**Searching crystals that contain nitrogen for the desired density of states near the Fermi level**

Among 11 crystals that contain nitrogen, the one with a density of states near the Fermi level of 0.410 states/eV per atom, within 0.020 states/eV per atom, was sought by calculating one candidate after another with BLYP in Quantum ESPRESSO. Before these calculations, all structures were relaxed with PBEsol. The mean atomic mass, already known for each candidate, is listed in the following table.

```
candidate         mean atomic mass (u)
MoN (WC type)                    54.98
TiV2MoN4 (P3m1)                  37.72
HfTiN2 (P4/mmm)                  63.59
Nb2VN3 (I4/mmm)                  46.46
TaN (WC type)                    97.48
ZrHfN2 (P4/mmm)                  74.43
TiNb2MoN4 (P3m1)                 48.21
HfN (NiAs type)                  96.25
Ti2NO (R-3m)                     31.43
NbN (WC type)                    53.46
Zr2TiMoN4 (P3m1)                 47.79
```

Since earlier results for crystals that contain nitrogen mostly pair a higher mean atomic mass with a lower density of states near the Fermi level, candidates were chosen with this in mind. Starting with ZrHfN2, the calculation yields 0.305 states/eV per atom. The value is too low, which points to a crystal with a lower mean atomic mass, and HfTiN2, whose mean atomic mass is 63.59 u, yields 0.415 states/eV per atom. This is the crystal that was sought, and the search ends here.